This section records a search for the biaxial strain in the (0001) plane that brings the density of ZnSe (wurtzite) to 5.20 g/cm³, with a tolerance of 0.01 g/cm³. All runs use Stillinger-Weber in LAMMPS 22 Jul 2025. Calculations are available only at the following settings: -0.75, 0, +0.75 and +1.5 %.

At +0.75 %, the first run yields 5.22 g/cm³.
Because stretching a crystal usually lowers its density, a value that is too high points the search towards +1.5 %, where the result is 5.17 g/cm³.
No setting meets the tolerance. The neighbouring settings +0.75 % and +1.5 % give results on either side of the target of 5.20 g/cm³, but neither is close enough. The nearer is +0.75 %, at 5.22 g/cm³, and linear interpolation between the two places the target at about +1.05 %.